### Target density for MoTeSe (P-6m2) through adjustment of the biaxial strain in the (0001) plane

We want to find the biaxial strain in the (0001) plane at which MoTeSe (P-6m2) has a density of 7.335 g/cm³, give or take 0.020 g/cm³. The runs use rVV10 in the unnamed plane-wave code. Keep in mind that calculations can be run only at -4.5, -3, -1.5 and 0 %, so the answer has to be one of these settings.

Our starting point is 0 %, which gives 7.029 g/cm³. The result so far is too low, and stretching a crystal usually lowers its density. On that basis the search continues with −3 %, which returns 7.344 g/cm³. This meets the target of 7.335 g/cm³ within the tolerance, so no further runs are needed.